This workflow looks for the strain along [001] under uniaxial stress that brings the density of Sc2InN3 (I4/mmm) to 5.905 g/cm³, with a tolerance of 0.007 g/cm³. The calculations use PET-OMAD-S in UPET 0.3.1. No run can be made at settings other than -2.4, -1.2, 0, +1.2 and +2.4 %.

A first run is made at 0 %. It gives 5.869 g/cm³. Because stretching a crystal usually lowers its density, and the value so far is too low, the workflow moves to -2.4 %. This run gives 5.931 g/cm³. From the last two runs, a linear estimate puts the target at about -1.4 %. The run is made at -1.2 %, the nearest available setting, and gives 5.902 g/cm³. This value matches 5.905 g/cm³ within the tolerance, which ends the search.